### Finding the right share of O replaced by H for a chosen maximum gap near the Fermi level in SiO2 (rutile)

Our target is a maximum gap near the Fermi level of 5.12 eV for SiO2 (rutile), within 0.40 eV, and the setting to vary is the share of O replaced by H. Each run is an r2SCAN calculation in VASP. The calculations can only be run at a fixed set of settings, however: 0, 6.25, 12.5 and 25 %.

We begin at 25 %, which yields 3.04 eV.

The search began at an extreme setting, and the result came out too low. That leaves settings on one side only. Trying 12.5 % next gives 3.23 eV.

We are heading the right way but have not gone far enough, so 6.25 % comes next. It gives 4.25 eV.

The linear estimate from the two latest runs is about 0.9 %. Running at 0 %, the nearest possible setting, gives 6.48 eV.

The search ends without a match. The target of 5.12 eV lies between the results for 0 % and 6.25 %, which are neighbouring settings, but neither comes within the tolerance. The closer of the two is 6.25 %, at 4.25 eV, and a straight line between the two results would reach the target at about 3.8 %.